**Effect of pressure on the lattice parameter c of Ni3Cu3Sn2 (R-3m)**

At which pressure does the lattice parameter c of Ni3Cu3Sn2 (R-3m) reach 20.2969 Å, within 0.0300 Å? Calculations with MACE-MPA-0 in MACE answer this. Values are available at 0, 4, 8 and 16 GPa. Other settings have no entries.

Run 1 is at 0 GPa. The result is 20.9616 Å.
So far the result is too high. We know that pressure usually shortens the lattice parameters. This points to 8 GPa, which gives 20.5774 Å.
The last two runs give a linear estimate of about 13.8 GPa. The next run is at 16 GPa, the nearest available setting. It gives 20.2865 Å.
This is close enough to 20.2969 Å. The search is complete.

The runs are listed here in the order they were made.

| pressure (GPa) | c (Å) |
|---|---|
| 0 | 20.9616 |
| 8 | 20.5774 |
| 16 | 20.2865 |